This search concerns B2PN (Cm). We want its bulk modulus to come to 195.18 GPa, within 0.70 GPa, by choosing the strain along [010] under uniaxial stress. Each setting is calculated with PBE+D3(BJ) in Quantum ESPRESSO 7.5. Settings in between cannot be run. The allowed settings are -1.5, -0.75, 0, +0.75 and +1.5 %.

At 0 %, the first run gives 191.34 GPa. We are below the target. With one run, the trend is unknown. The next run is at +0.75 % and gives 187.65 GPa. Draw a straight line through the last two results. It meets the target near -0.78 %. The closest setting we can use is -0.75 %, which gives 194.81 GPa. The tolerance is met. The search took three runs in total.